The aim is to determine the biaxial strain in the (001) plane for which Zn3CdSO3 (Pm) attains a maximum zone-centre phonon frequency without LO shift of 523 cm⁻¹, within a tolerance of 1 cm⁻¹. The calculations are carried out in the unnamed plane-wave code with PBEsol. Calculations are available only at the following settings: -0.75, 0, +0.75 and +1.5 %.

A first calculation at +0.75 % returns 527 cm⁻¹. This is above the target. Since a single run does not show which direction to take, a second run is made at 0 %. It gives 531 cm⁻¹. From the last two runs, a linear estimate puts the target at about +1.50 %. Of the settings available, +1.5 % lies closest, and there the result is 523 cm⁻¹. The result is within the tolerance, so no further run is needed. In total, three runs were made.